We search for the biaxial strain in the (001) plane at which the Fermi velocity of TiN (rock salt) equals 6.66 ×10⁵ m/s within 0.02 ×10⁵ m/s, using optB88-vdW in CP2K 2026.2. Runs can only be done at 0, +0.75, +1.5 and +2.25 %. Nothing in between is available.

We start at 0 % and obtain 6.82 ×10⁵ m/s. With the first run at an extreme setting giving too high a value, there was only one way to go, and +0.75 % was run next, giving 6.72 ×10⁵ m/s. From a linear estimate through the last two points, the target lies near +1.20 %. The closest available setting, +1.5 %, yields 6.62 ×10⁵ m/s. The search ends without a setting inside the tolerance. 6.66 ×10⁵ m/s falls between the results for +0.75 % and +1.5 %. Closest: +1.5 %, with 6.62 ×10⁵ m/s. Interpolating linearly between the two gives roughly +1.20 %.